This memo records a search for the pressure at which Tc (hcp) reaches a Fermi velocity of 5.559 ×10⁵ m/s, give or take 0.020 ×10⁵ m/s. All runs use PBEsol in ABINIT. The settings open to me are 0, 5, 10 and 20 GPa. Nothing in between can be run.

My first setting was 0 GPa, which gives 5.325 ×10⁵ m/s. I began at one end of the available settings. The value was too low, so the only settings left to try were on one side, and I continued with 5 GPa. It gave 5.444 ×10⁵ m/s. The straight line through the last two results meets the target at about 9.8 GPa. At 10 GPa, the closest setting, the result is 5.560 ×10⁵ m/s. That is within tolerance, so I stopped there.